Using UPET with PET-OMat-S, we search for the strain along [0001] under uniaxial stress giving GaIn2P3 (P3m1) a volume per atom of 24.525 Å³, within 0.020 Å³. Only the settings -0.75, 0, +0.75 and +1.5 % are available for runs.

A first run at 0 % returns 24.579 Å³.

Next comes −0.75 %, chosen because stretching a crystal usually gives it more volume and the value so far is too high. This run gives 24.469 Å³. Closest to 24.525 Å³ is 0 %, with 24.579 Å³, but it still lies outside the tolerance, as does its neighbour in the pair −0.75 % and 0 %. The target lies between their results. Drawing a straight line between them, it would be met at about −0.37 %.